Target: Debye temperature equal to 163.5 K within 10.0 K, among 9 crystals of three elements. Method PET-OMAD-S, code UPET 0.3.1, one candidate per run. Mean atomic mass is available for all candidates beforehand:

| candidate | structure | mean atomic mass (u) |
|---|---|---|
| Al3BAs4 | P-43m | 48.9 |
| ScAl3N4 | Cm | 22.7 |
| NaRhO2 | R-3m | 39.5 |
| KYS2 | R-3m | 48.0 |
| KAuTe | P6_3/mmc | 121.2 |
| GaIn2N3 | P-3m1 | 56.9 |
| GaAl3As4 | P-4m2 | 56.3 |
| ZrWN | P4/nmm | 96.4 |
| Ba2SeS | P4/mmm | 96.4 |

The choice is guided by earlier results for crystals of three elements, where a higher mean atomic mass mostly came with a lower Debye temperature.

First candidate: Ba2SeS, with a Debye temperature of 221.1 K. Above target, so the next candidate has a higher mean atomic mass: KAuTe at 121.2 u. It gives 162.6 K. That is close enough to 163.5 K to be within the tolerance, so this crystal is the one sought.